Which biaxial strain in the (010) plane brings the band gap of MgZn2CdS4 (Amm2) to 1.88 eV? We accept anything within 0.02 eV. To find out, we run WC in SIESTA. Before these calculations, the crystal structures had been relaxed. The method for that was r2SCAN. Nothing between the listed points is computed. The available settings are 0, +1.2, +2.4 and +3.6 %.

The first run is at 0 %. It gives 1.93 eV. With the extreme setting yielding an excessive value in the first run, the remaining candidates all lie on a single side. The subsequent calculation at +2.4 % returns 1.75 eV. Use the last two points for a linear estimate. That gives about +0.7 %. The available setting nearest to it is +1.2 %, with 1.89 eV. That is close enough to the target. The search took three runs.